This search goes through 10 crystals that contain germanium looking for a minimum direct gap of 1.07 eV, within 0.10 eV. We run G0W0@PBE in VASP on one candidate at a time. The crystal structures were relaxed beforehand with PBEsol.

The table gives the known mean atomic mass of each candidate.

| candidate | mean atomic mass (u) |
|---|---|
| SiGe3 (R3m) | 61 |
| Ge2TeS (R3m) | 76 |
| Si5Ge3 (P-43m) | 45 |
| SiGe3 (C2/m) | 61 |
| CaMgGe (half-Heusler) | 46 |
| Hf3GeO8 (P-4m2) | 61 |
| Si2Ge3Sn (I-4m2) | 65 |
| Ti2GeO6 (C222) | 29 |
| GeSnTe2 (Cm) | 112 |
| ZnCdGe2O6 (R3) | 42 |

Earlier results for crystals that contain germanium show that those with a higher mean atomic mass mostly have a smaller minimum direct gap. We use this to guide the choice. The first candidate is ZnCdGe2O6, and it gives 3.68 eV. Too high. Going to a higher mean atomic mass, we tried Ge2TeS (76 u) and got 0.34 eV. From the last two points, a straight line suggests a mean atomic mass of about 69 u. We picked Si2Ge3Sn, the closest remaining candidate at 65 u, and got 0.71 eV. The result is below the target, so the next pick has a lower mean atomic mass. That is SiGe3 (C2/m), with 61 u, and it gives 1.05 eV. So this is the crystal we were looking for, and the search ends after four runs.